This search sought the thickness of a film with (11-20) faces giving ZnHgO2 (P3m1) a mean nearest-neighbour distance of 1.9308 Å, within 0.0020 Å. All runs used PBEsol with Quantum ESPRESSO. Runs were possible only at 5, 6.7, 8.3 and 10 Å.

Run 1 was made at 8.3 Å and gave 1.9452 Å. The value was above the target. With a single run the direction was unknown, so a second run followed at 10 Å, giving 1.9543 Å. The result moved away from the target. A run on the other side, at 6.7 Å, gave 1.9301 Å. The tolerance was met at this point, and the search for 1.9308 Å was complete.

For reference, each run is listed below in order of execution.

```
thickness (Å),mean nearest-neighbour distance (Å)
8.3,1.9452
10,1.9543
6.7,1.9301
```